Using GFN1-xTB in tblite 0.8.0, candidates among 10 crystals of space group Imm2 are calculated one by one until one has a maximum zone-centre phonon frequency without LO shift within 30 cm⁻¹ of 365 cm⁻¹. Known in advance is the mean atomic mass of every candidate:

\begin{tabular}{lr}
\hline
candidate & mean atomic mass (u) \\
\hline
Si3Ge5Sn2 & 68 \\
In5As4P & 90 \\
B7As2P3N2 & 25 \\
Al5AsP3N & 32 \\
B5As2N3 & 25 \\
W3MoSe2S6 & 83 \\
Al3As2P & 44 \\
SiC & 20 \\
In7As2P5 & 79 \\
AlB3PN3 & 17 \\
\hline
\end{tabular}

Among crystals of space group Imm2, a higher mean atomic mass has mostly gone with a lower maximum zone-centre phonon frequency without LO shift in earlier results, so the search uses this as a guide. The first candidate is In5As4P, with a maximum zone-centre phonon frequency without LO shift of 331 cm⁻¹. Since the value is too low, the search moves to a lower mean atomic mass. The choice is In7As2P5 (79 u), which gives 350 cm⁻¹. That matches the target of 365 cm⁻¹, and the search stops after two runs.